The goal is a substitution energy of -3.6 eV, within 0.2 eV. The candidates are 9 point defects in crystals that contain zirconium. We calculate them one after the other with PBEsol, using the unnamed code.

Earlier calculations give the distance to the site's neighbours of each candidate. The table lists them.

```
candidate   crystal structure                            defect  mean distance to neighbours (Å)
ZrO2                   P2_1/c        Ce-doped, cell of 24 atoms                             2.26
Zr2Al4C5                 R-3m         N-doped, cell of 33 atoms                             2.05
Zr4HfN4                  I4/m        Bi-doped, cell of 36 atoms                             2.46
Zr3O                   P6_322         F-doped, cell of 24 atoms                             2.33
ZrN                 rock salt        Sb-doped, cell of 32 atoms                             2.30
Zr3SiGe2N8               Imm2        Nb-doped, cell of 28 atoms                             2.13
ZrHfN2                  P-6m2        Ta-doped, cell of 36 atoms                             2.22
ZrHfV4                  F-43m        Na-doped, cell of 24 atoms                             3.19
ZrSnTeS3                    –  P-doped, sheet, cell of 36 atoms                             2.53
```

For point defects in crystals that contain zirconium, earlier results show that a larger distance to the site's neighbours mostly goes with a higher substitution energy. We use this to pick the next candidate.

First we calculate P-doped ZrSnTeS3. Its substitution energy is 2.1 eV. The result is too high. Next comes a crystal with a smaller distance to the site's neighbours. We take N-doped Zr2Al4C5 (2.05 Å) and get -3.5 eV. This matches the target of -3.6 eV. The search ends here.